Question for this entry: which of the 12 crystals of space group P-3m1 reaches a bulk modulus of 135.28 GPa (within 10.00 GPa)? Each candidate gets its own PET-OMat-S calculation in UPET.

I collected the mean nearest-neighbour distance of the candidates from earlier calculations:

| candidate | mean nearest-neighbour distance (Å) |
|---|---|
| Sc5RuN6 | 2.2254 |
| BaPb2S3 | 3.0617 |
| TiCrWN3 | 2.0922 |
| Ta2NbN3 | 2.2351 |
| AlGa2Co2 | 2.4303 |
| SrMg2Bi2 | 3.0745 |
| Ni2RuGe6 | 2.4924 |
| NaLi2LaP2 | 2.6897 |
| Ba6Na2PN | 3.1457 |
| Y2AlN3 | 2.3003 |
| TiAl2Pt3 | 2.6184 |
| Cr2Co2SiGe | 2.3819 |

For crystals of space group P-3m1, earlier results suggest that when the mean nearest-neighbour distance is larger, the bulk modulus is mostly lower. That guides my next pick.

For Sc5RuN6, the first candidate, the result is 208.39 GPa. That is too high, so next is a crystal with a larger mean nearest-neighbour distance: Ni2RuGe6, at 2.4924 Å. It gives 112.37 GPa. By a straight line through the last two points, the target lies at a mean nearest-neighbour distance of about 2.4287 Å. Of the candidates left, AlGa2Co2 is closest with 2.4303 Å. It gives 132.41 GPa. That matches 135.28 GPa within tolerance, so I have my crystal.